At which number of layers does the effective electron mass of BN (Fmm2) come to 0.409 mₑ, within 0.004 mₑ? Calculations with r2SCAN, carried out in VASP 6.6.1, are used to answer this. All calculations use crystal structures that had previously been relaxed with rev-vdW-DF2. A run may be performed at each of the settings 1, 2, 3 and 4 layers, but at no other setting.

The search begins at 1 layer, where the result is 0.934 mₑ. The first run, at the extreme setting, gave a value that was too high, which leaves only one direction open. The run at 3 layers comes next and yields 0.418 mₑ. The last step went in the right direction but not far enough, so the next run is made further on, at 4 layers. It gives 0.409 mₑ. This result is acceptable within the tolerance, which ends the search.